The task: find the biaxial strain in the (0001) plane at which Ge2Sn2Se3S (R-3m) has a density of 5.77 g/cm³, to within 0.01 g/cm³. Each run is a PBEsol calculation in Quantum ESPRESSO 7.5. The choice is limited to 0, +0.8, +1.6 and +2.4 %, the only settings at which runs can be made.

The search begins at 0 %, which gives 5.86 g/cm³. Because stretching a crystal usually lowers its density, a value that is too high points to +1.6 %. That run gives 5.76 g/cm³. That is close enough to the target of 5.77 g/cm³, and we are done after two runs.